**Finding the biaxial strain in the (001) plane for a set volume per atom in Sr2HfRuO6 (P4/mmm)**

This entry finds the biaxial strain in the (001) plane at which the volume per atom of Sr2HfRuO6 (P4/mmm) reaches 12.6 Å³, within 0.1 Å³. Calculations with PBE in VASP 6.6.1 supply each value. Runs are possible at -3.6, -2.4, -1.2 and 0 % only.

At -1.2 %, the first calculation gives 13.0 Å³. The value so far is too high. Since stretching a crystal usually gives it more volume, the search moves to -2.4 %, which gives 12.8 Å³. By a linear estimate from the last two runs, the target lies at about -3.6 %. At the nearest setting, -3.6 %, the result is 12.6 Å³. This meets the target of 12.6 Å³ within the tolerance, so no further run follows.